Out of 15 crystals that contain aluminium, we look for one with an effective electron mass of 0.570 mₑ, within 0.020 mₑ, and compute the effective electron mass one candidate at a time with PBEsol in GPAW. Earlier calculations already give the band gap of each candidate, so we list them here.

| candidate | band gap (eV) |
|---|---|
| AlB2P3 (I-4m2) | 0.432 |
| Mg2AlAgSe4 (I-42m) | 1.728 |
| AlCdPS (R3m) | 1.780 |
| Al2In2AsP3 (Fmm2) | 1.276 |
| Al2SiO5 (Pnma) | 5.029 |
| KAl2TlCl8 (Cmmm) | 3.713 |
| ZnAl2S4 (spinel) | 2.358 |
| Al2GaSb3 (I-4m2) | 0.731 |
| Al3InAs4 (P-43m) | 1.306 |
| AlGa3Ag4Se8 (C2) | 0.423 |
| ScAlGaInS6 (Cm) | 1.364 |
| NaAlTe2 (I-42d) | 2.150 |
| YAlAg2H8 (I-4) | 0.449 |
| SrAlSnH (P3m1) | 0.627 |
| TaAlO4 (C2/m) | 4.045 |

Among crystals that contain aluminium, a larger band gap mostly goes with a larger effective electron mass, judging by earlier results. That guides our choice here.

We try AlCdPS first and find 0.168 mₑ. Too low. We move to a larger band gap and take KAl2TlCl8, whose band gap is 3.713 eV. It gives 0.614 mₑ. Too high. We move to a smaller band gap and take ZnAl2S4, whose band gap is 2.358 eV. It gives 0.409 mₑ. Here the search comes up empty. The rule and the data so far tell us to look for a band gap between 2.358 eV and 3.713 eV. We go through the remaining candidates, and none of them lies there. Of all the results, the value for KAl2TlCl8, 0.614 mₑ, comes nearest.